### Screening crystals of four elements by maximum zone-centre phonon frequency without LO shift

Among 11 crystals of four elements, we want the one that reaches a maximum zone-centre phonon frequency without LO shift of 349.61 cm⁻¹, within 20.00 cm⁻¹. We compute the maximum zone-centre phonon frequency without LO shift with PET-OMat-S in UPET, one crystal after another. We know the mean nearest-neighbour distance of every candidate from earlier calculations. The table shows them.

| candidate | mean nearest-neighbour distance (Å) |
|---|---|
| HfCoPdSi2 (Cmme) | 2.41 |
| Zn3HgTe3Se (R3m) | 2.66 |
| ZrTi2Nb2N5 (Imm2) | 2.16 |
| La2Ga5In5Co (I-4m2) | 2.78 |
| Hf3Nb3CN5 (P4mm) | 2.21 |
| LaPt2SiGe (Pmm2) | 2.65 |
| Co2Pt2SiGe3 (Pm) | 2.38 |
| Al3FeNi3Cu (P4mm) | 2.46 |
| KLaHf2O6 (Amm2) | 2.20 |
| Ag2AuPdSn2 (P4/nmm) | 2.80 |
| In5Ni3Sn3Sb (Amm2) | 2.70 |

Earlier results for crystals of four elements show that those with a larger mean nearest-neighbour distance mostly have a lower maximum zone-centre phonon frequency without LO shift. We use that to pick which candidate to try.

First up is KLaHf2O6. It comes out at 755.90 cm⁻¹. Too high. We move to a larger mean nearest-neighbour distance and take Zn3HgTe3Se, whose mean nearest-neighbour distance is 2.66 Å. It gives 184.56 cm⁻¹. The linear estimate from our last two results points to a mean nearest-neighbour distance of about 2.53 Å. We take Al3FeNi3Cu, nearest at 2.46 Å, and get 356.48 cm⁻¹. That matches what we want, so this crystal is our answer.